## Tuning the birefringence of C (diamond) by biaxial strain in the (111) plane

The target is a birefringence of -0.011 for C (diamond), with a tolerance of 0.003. The biaxial strain in the (111) plane is varied between runs, each calculated with PBEsol in VASP. At settings other than -1, -0.5, 0, +0.5 and +1 %, no runs could be done.

The first run, at −1 %, gives 0.025. The first run was made at one end of the available range of settings, and its value was too high. Only settings on one side therefore remain, and the next run, at −0.5 %, gives 0.012. A straight line through the last two runs reaches the target at about +0.38 %. The nearest available setting is +0.5 %, which gives -0.012. The deviation from the target is now within the tolerance, and the search is concluded.